To determine the thickness of a film with (100) faces at which TiMo (Cmmm) attains a mean nearest-neighbour distance of 2.6244 Å, within 0.0030 Å, a series of PBE calculations was carried out in Quantum ESPRESSO 7.5. Calculations are available only at 4.8, 7.9, 11.1 and 14.3 Å, so the search is confined to these settings.

The value obtained at 7.9 Å, the starting point, is 2.6011 Å. To learn how the value responds, a second run at 14.3 Å follows the first, too low, result. It gives 2.6370 Å. The target lies between the results at 7.9 Å and 14.3 Å, so the next calculation is made at 11.1 Å, between them. It gives 2.6240 Å. This lies within the tolerance, and the search ended there.